Among 15 crystals that contain lutetium, one with a band gap of 2.5 eV (tolerance 0.2 eV) is sought. Candidates are calculated one after the other with SCAN in VASP 6.6.1. These calculations start from structures that had previously been relaxed with PBE.

The mean atomic mass of each candidate is already known and is listed in the following table.

| candidate | mean atomic mass (u) |
|---|---|
| LuYIr6C4 (P6/mmm) | 122.10 |
| La2LuYO6 (P3m1) | 63.77 |
| Lu2Si2O7 (C2/m) | 47.10 |
| LuAl2BiO6 (P4/mmm) | 53.39 |
| LaLu2YO6 (Pm) | 67.38 |
| LaLuO3 (C2/m) | 72.38 |
| LuYIr6B2C2 (P-6m2) | 121.90 |
| LuYAl2O6 (R3) | 41.38 |
| LaLu2AlO6 (Amm2) | 61.18 |
| LuY2Bi3O9 (P31m) | 74.91 |
| LaLuIr6B4 (P6/mmm) | 125.87 |
| Lu2InN3 (Immm) | 84.46 |
| La4Lu2ScAlO12 (Cm) | 58.48 |
| LuTe (NiAs type) | 151.28 |
| LuTaO4 (C2/c) | 69.99 |

Since earlier results for crystals that contain lutetium show that a higher mean atomic mass mostly goes with a smaller band gap, the mean atomic mass serves as a guide in this search.

Starting with LaLuIr6B4, we obtain a band gap of 0.0 eV. The result lies below the target. We therefore move to a lower mean atomic mass and calculate Lu2InN3 (84.46 u), which yields 1.8 eV. Following a straight line through the last two results, the target should lie near a mean atomic mass of 68.36 u. The closest remaining candidate, LaLu2YO6 at 67.38 u, gives 4.0 eV. From a linear estimate through the last two results, the target lies near a mean atomic mass of 79.03 u. The closest remaining candidate is LuY2Bi3O9, at 74.91 u, which gives 2.5 eV. Since this is within the tolerance of the target, no further crystals need to be examined.